This search looks for the pressure that brings the volume per atom of InAlN2 (R3m) to 12.77 Å³ within 0.02 Å³, using UPET 0.3.1 with PET-OMat-S. You can choose from 0, 1.5, 3 and 6 GPa. Other settings cannot be run.

We start at 1.5 GPa and get 13.12 Å³. We know that pressure lowers the volume per atom. With the current value too high, the workflow steps to 3 GPa and obtains 12.99 Å³.

From the last two runs, a linear estimate lands at about 5.5 GPa. The closest setting we have is 6 GPa. There the value is 12.76 Å³. That is close enough to 12.77 Å³, and the search ends after three runs.